The task is to find which of 9 sheets that contain bismuth has an ionisation energy of 6.622 eV, within 0.060 eV. For this, the ionisation energy of one candidate after another is calculated with rev-vdW-DF2, using VASP.

The table below gives the mean nearest-neighbour distance for each candidate, as obtained in earlier calculations.

| candidate | form | mean nearest-neighbour distance (Å) |
|---|---|---|
| PbBi2Te4 | single layer | 3.143 |
| BiSb3Te2Se4 | single layer | 2.861 |
| Bi2S2O | single layer | 2.510 |
| Bi2Te3 | 2 layers | 3.116 |
| BiClO | single layer | 2.572 |
| BiSb3Se6 | 2 layers | 2.839 |
| BiIO | single layer | 2.698 |
| SnBiSbTe4 | single layer | 3.089 |
| GeBiSbTe4 | 2 layers | 3.024 |

For sheets that contain bismuth, the mean nearest-neighbour distance and the ionisation energy have mostly moved in opposite directions in earlier results: a larger mean nearest-neighbour distance went with a lower ionisation energy. The next candidate is chosen on this basis.

1. A value of 5.171 eV is obtained for SnBiSbTe4, the first candidate.
2. This result is too low, so a crystal with a smaller mean nearest-neighbour distance is chosen next: BiIO, whose mean nearest-neighbour distance is 2.698 Å. It gives 6.444 eV.
3. From the last two results, a straight line suggests a mean nearest-neighbour distance of about 2.643 Å. The candidate closest to this is BiClO, with 2.572 Å, and a value of 7.632 eV is found.

Here a search is seen to end without a result. The guiding rule and the values obtained so far suggest that the wanted mean nearest-neighbour distance lies between 2.572 Å and 2.698 Å. However, no remaining candidate has a mean nearest-neighbour distance in this window, so no further run is made. The closest value, 6.444 eV, belongs to BiIO.